Using CP2K 2026.2 with LDA, 9 crystals of space group Cm are screened one at a time for a Debye temperature of 284.9 K, within 5.0 K. The table below lists the mean nearest-neighbour distance of each candidate, taken from earlier calculations.

| candidate | mean nearest-neighbour distance (Å) |
|---|---|
| Sb4TeSe5 | 2.835 |
| SiGe4Sn5 | 2.507 |
| Al2InSb2As | 2.547 |
| GeSn2Te3Se | 2.815 |
| Ge2SnS3 | 2.528 |
| Sc2GaInS6 | 2.379 |
| Si6GeSn | 2.361 |
| ZnInCuSe3 | 2.412 |
| ZnCd2HgSe4 | 2.521 |

Among crystals of space group Cm, a larger mean nearest-neighbour distance has mostly gone with a lower Debye temperature in earlier results, and the search uses this as a guide. ZnCd2HgSe4 was calculated first and gives 188.4 K. The value is below target. A smaller mean nearest-neighbour distance should help, so Si6GeSn (mean nearest-neighbour distance 2.361 Å) was run next and gives 483.1 K. On a linear estimate, the target corresponds to a mean nearest-neighbour distance of about 2.469 Å. Running SiGe4Sn5, the closest remaining candidate at 2.507 Å, gives 285.5 K. This is the crystal the search was looking for, so it ends here.